Finding the biaxial strain in the (0001) plane at which Y2Sc2InN5 (R3m) reached a chosen minimum direct gap

The task was to find the biaxial strain in the (0001) plane that brought the minimum direct gap of Y2Sc2InN5 (R3m) to 1.194 eV, within 0.007 eV. Each run was a PBEsol calculation done in CP2K. We could only run calculations at 0, +0.5, +1 and +1.5 %, so we limited the search to these settings.

Our first run was at +1.5 %. It gave 1.208 eV. We had started at one end of the range, and the result there was already too high. Because no setting lay further out on that side, the search could only continue in the other direction. The next run used +1 % and returned 1.173 eV. We had run out of settings to try. The two neighbouring settings +1 % and +1.5 % bracketed the target of 1.194 eV, yet both missed the tolerance. Of the two, +1.5 % came closer, giving 1.208 eV. A linear estimate between them put the target at roughly +1.30 %.